Finding the biaxial strain in the (100) plane that gives Ti2CN (Pmm2) a chosen volume per atom

For Ti2CN (Pmm2), the volume per atom is to reach 10.473 Å³, within 0.030 Å³. The biaxial strain in the (100) plane needed for this is found with PET-OMat-S calculations in UPET 0.3.1. The calculations cover only the settings -1.2, 0, +1.2 and +2.4 %.

The first run, at 0 %, gives 10.277 Å³. The result so far is too low. Since stretching a crystal usually gives it more volume, the next setting is +1.2 %. It gives 10.479 Å³. This is within the tolerance. The search ends here. Between the runs, an interpolation gives +1.16 % as the setting for exactly 10.473 Å³.